## How I picked one of the crystals of space group I4_1/amd for its band gap

To find which of 10 crystals of space group I4_1/amd reaches a band gap of 4.58 eV (within 0.20 eV), I ran SCAN+rVV10 in VASP on one candidate after another. These are the candidates and their mean atomic mass, which I already had.

\begin{tabular}{lr}
\hline
candidate & mean atomic mass (u) \\
\hline
MoB & 53.38 \\
LiInO2 & 38.44 \\
ScVO4 & 26.65 \\
LiAlO2 & 16.48 \\
LaVO4 & 42.31 \\
TiO2 & 26.62 \\
YVO4 & 33.97 \\
ZrO2 & 41.07 \\
CaHfN2 & 61.65 \\
LiScO2 & 20.97 \\
\hline
\end{tabular}

For crystals of space group I4_1/amd, earlier results show that those with a higher mean atomic mass mostly have a smaller band gap, so I used that to guide the choice.

First I calculated LiInO2 and got 2.54 eV. The value is too low, so ScVO4 is tried next for its lower mean atomic mass of 26.65 u. It gives 2.99 eV. To bring the value up, LiAlO2 is chosen for its lower mean atomic mass (16.48 u). Result: 7.22 eV. A linear estimate from the last two results gives a mean atomic mass of roughly 22.83 u, so I went with LiScO2 (20.97 u), the closest left, and got 4.49 eV. So this crystal is the answer, after four runs.